The question is which of 12 films that contain arsenic reaches an electron affinity of 4.339 eV within 0.030 eV. Each candidate gets its own MS2 calculation in VASP. Before these calculations I relaxed the structures with PBEsol. Earlier calculations give the following band gap for the candidates:

```json
[
  {"candidate": "CdGeAs2(110)", "crystal structure": "I-42d", "film": "4.2 Å", "band gap (eV)": 1.116},
  {"candidate": "AlBBiAs(11-20)", "crystal structure": "R3m", "film": "7.9 Å", "band gap (eV)": 0.697},
  {"candidate": "Al2GaIn3As3P3(010)", "crystal structure": "Cm", "film": "6.1 Å", "band gap (eV)": 0.628},
  {"candidate": "Al3In2As5(100)", "crystal structure": "Imm2", "film": "8.3 Å", "band gap (eV)": 1.367},
  {"candidate": "Ge15As2N18(0001)", "crystal structure": "–", "film": "8 Å, As at the surface", "band gap (eV)": 1.221},
  {"candidate": "Al2In3As4N(010)", "crystal structure": "R3m", "film": "8.1 Å", "band gap (eV)": 0.920},
  {"candidate": "AlAs(110)", "crystal structure": "zinc blende", "film": "6.0 Å", "band gap (eV)": 0.489},
  {"candidate": "Al5As4P(100)", "crystal structure": "I-4m2", "film": "8.0 Å", "band gap (eV)": 1.442},
  {"candidate": "AlIn4AsP4(11-20)", "crystal structure": "R3m", "film": "6.2 Å", "band gap (eV)": 0.722},
  {"candidate": "AlIn2SbAs2(11-20)", "crystal structure": "P3m1", "film": "8.7 Å", "band gap (eV)": 1.151},
  {"candidate": "In3SbAsP(11-20)", "crystal structure": "P3m1", "film": "4.3 Å", "band gap (eV)": 1.564},
  {"candidate": "Al2SbAs(11-20)", "crystal structure": "P3m1", "film": "10.4 Å", "band gap (eV)": 1.277}
]
```

The choice is guided by earlier results for films that contain arsenic, where a larger band gap has mostly come with a smaller electron affinity.

For Al5As4P(100), the first candidate, I get 4.279 eV.

To bring the value up I go to a smaller band gap: Al3In2As5(100) at 1.367 eV gives 4.091 eV.

Al3In2As5(100) did not behave as the rule of thumb predicts and moved the value away from the target. I conclude that the band gap is not everything and continue. To bring the value up I go to a smaller band gap: AlIn2SbAs2(11-20) at 1.151 eV gives 3.963 eV.

The rule of thumb fails for AlIn2SbAs2(11-20): the result moved away from the target. Clearly the band gap is not all that matters. I keep searching. To bring the value up I go to a smaller band gap: Al2In3As4N(010) at 0.920 eV gives 4.359 eV.

I stopped here, since this crystal fits the target of 4.339 eV.